This section searches for the pressure at which FePtSb (P-62m) has a volume per atom of 16.500 Å³, within 0.040 Å³. The runs use PBE in VASP. At present, the runs are limited to 0, 2, 4 and 6 GPa.

Starting at 0 GPa gives a value of 17.071 Å³. It is known that pressure lowers the volume per atom. With the current value too high, the next setting is 2 GPa, and it gives 16.788 Å³. The last two runs, joined by a straight line, point to about 4.0 GPa. The nearest setting available is 4 GPa, and it gives 16.519 Å³. That result is close enough to 16.500 Å³, and the search stops after three runs.